Which of 12 crystals of space group Cmmm that contain boron comes to a density of 5.7 g/cm³, within 0.2 g/cm³? Calculations with MACE-MPA-0 in MACE, made one candidate at a time, answer this. The search draws on the known mean atomic mass of each candidate, given in this table.

```
candidate    mean atomic mass (u)
Lu2Co5RuB4                  65.74
GaFe2B2                     40.61
V4AlGaB4                    34.37
Hf3TiB4                     78.32
AlRe2B2                     84.20
Cr2AlB2                     30.52
Mo5B6                       49.51
Cr4AlGaB4                   34.79
Mn4AlGaB4                   35.97
Mn2AlB2                     31.70
Lu2Co3Ru3B4                 72.77
V2AlB2                      30.10
```

For crystals of space group Cmmm that contain boron, earlier results indicate that the density is mostly higher where the mean atomic mass is higher. I chose the candidates accordingly.

A first calculation for Mo5B6 gave 8.2 g/cm³. As the result was above the target, the next candidate needed a lower mean atomic mass. V2AlB2, with 30.10 u, gave 4.9 g/cm³. I estimated the required mean atomic mass at about 34.81 u with a straight line through the last two points. Cr4AlGaB4, at 34.79 u, was the closest match left and gave 6.1 g/cm³. From the last two results, a linear estimate pointed to a mean atomic mass of about 33.23 u. Among the remaining candidates, V4AlGaB4 was closest, with 34.37 u, and its result was 5.6 g/cm³. The calculation for V4AlGaB4 gave 5.6 g/cm³, which meets the target of 5.7 g/cm³.